Which biaxial strain in its plane brings the work function of In2Te3 (single layer) to 5.50 eV, within 0.01 eV, was established by successive LDA calculations with GPAW 26.7.0. Calculations are available only at 0, +0.75, +1.5 and +2.25 %, so the search is confined to these settings.

A first run at +0.75 % produces 5.55 eV. To learn how the value responds, a second run at 0 % follows the first, too high, result. It gives 5.50 eV. That result falls within the tolerance, which brought the search to an end.